### Tuning the electronic permittivity of SnS2 (CdI2 type) by biaxial strain in the (0001) plane

The electronic permittivity of SnS2 (CdI2 type) is to reach 7.916, within 0.020, by choice of the biaxial strain in the (0001) plane. Runs use PBE+D3(BJ) in VASP. No settings other than -2.4, -1.2, 0 and +1.2 % are available for runs.

At 0 % the result is 8.060.

Too high, with no direction known from one run. A second run at +1.2 % yields 8.270.

The last two runs, joined by a straight line, put the target at about -0.8 %. The run at -1.2 %, nearest available, gives 7.911.

This is within the tolerance. The search is complete after three runs.